At which pressure does the mean nearest-neighbour distance of SiO2 (P3_121) reach 1.604 Å, within 0.001 Å? Calculations with PBEsol in VASP are used to find it. Calculations are limited to 0, 5, 10 and 20 GPa.

Run 1, at 10 GPa: 1.611 Å.

The search moves to 20 GPa, because the value is too high and pressure usually brings the atoms closer together. At 20 GPa the result is 1.604 Å. That meets the target of 1.604 Å. Search complete.